At what biaxial strain in the (0001) plane does the band gap of Li3P (P6_3/mmc) come to 0.527 eV, within a tolerance of 0.010 eV? This is settled by calculations at the PBEsol level in SIESTA. Calculations are, however, available only at -2, -1, 0, +1 and +2 %, so the answer must be drawn from these settings alone.

We begin at +2 %, which gives 0.742 eV.

+1 % is taken next, because the first run, made at the outermost setting, returned a value that was too high and so left only one direction open. The value at +1 % is 0.692 eV.

A straight line through the last two runs reaches the target at about -2.3 %. The nearest available setting is -2 %, which gives 0.525 eV.

The target of 0.527 eV is thereby met to within the tolerance, and the search stops here.